Target: electron mean free path at 300 K of LaTe (rock salt) equal to 7.2 nm, within 0.1 nm. The biaxial strain in the (111) plane needed is found from PBEsol calculations in the unnamed code. Calculations can be carried out at -4.5, -3, -1.5 and 0 % and at no other settings.

Starting at −4.5 %, a value of 7.8 nm is found.

−1.5 % was chosen next, because the first run, made at one end of the range, had given a value that was too high and left settings on only one side. It gave 6.6 nm.

The last two runs, joined by a straight line, put the target near −3.0 %. At −3 %, the nearest available setting, 7.2 nm is obtained.

This is within the tolerance, and the search ends.